**Searching among crystals that contain titanium for a given formation energy**

The problem is to find which of 11 crystals that contain titanium has a formation energy of −0.7996 eV/atom, within 0.0200 eV/atom. The formation energy is calculated with PET-OMAD-S in UPET 0.3.1, for one candidate at a time. The mean nearest-neighbour distance of each candidate is known from earlier calculations and is listed in the following table.

```json
[
  {"candidate": "TiW3N4 (P-6m2)", "mean nearest-neighbour distance (Å)": 2.135},
  {"candidate": "TiZn2 (P6_3/mmc)", "mean nearest-neighbour distance (Å)": 2.583},
  {"candidate": "Ti2TaBi (P4/mmm)", "mean nearest-neighbour distance (Å)": 2.858},
  {"candidate": "Ti5Al2C3 (R-3m)", "mean nearest-neighbour distance (Å)": 2.242},
  {"candidate": "Ti3MoSi4 (Pm)", "mean nearest-neighbour distance (Å)": 2.465},
  {"candidate": "Ti2Si3Ge (Aem2)", "mean nearest-neighbour distance (Å)": 2.618},
  {"candidate": "ZrHfTi2Si4Ge4 (C222)", "mean nearest-neighbour distance (Å)": 2.629},
  {"candidate": "TiMoN2 (R-3m)", "mean nearest-neighbour distance (Å)": 2.103},
  {"candidate": "Ti4Ge3C (Pm)", "mean nearest-neighbour distance (Å)": 2.193},
  {"candidate": "TiSi2 (Fddd)", "mean nearest-neighbour distance (Å)": 2.524},
  {"candidate": "TiWSeS (P3m1)", "mean nearest-neighbour distance (Å)": 2.454}
]
```

Among crystals that contain titanium, a larger mean nearest-neighbour distance has mostly gone together with a higher formation energy in earlier results. We use this tendency to choose among the candidates.

1. For TiSi2, the first candidate, the formation energy is found to be −0.6714 eV/atom.
2. As the result is too high, we proceed to TiWSeS, whose mean nearest-neighbour distance of 2.454 Å is smaller. The calculation gives −0.6579 eV/atom.
3. For TiWSeS, the value moved away from the target rather than toward it. The mean nearest-neighbour distance is therefore not the only factor, and the search goes on. Since the value is too high, the next candidate should have a smaller mean nearest-neighbour distance. We choose Ti5Al2C3 (2.242 Å), which gives −0.8097 eV/atom.

This meets the requirement, and the search is complete after three runs.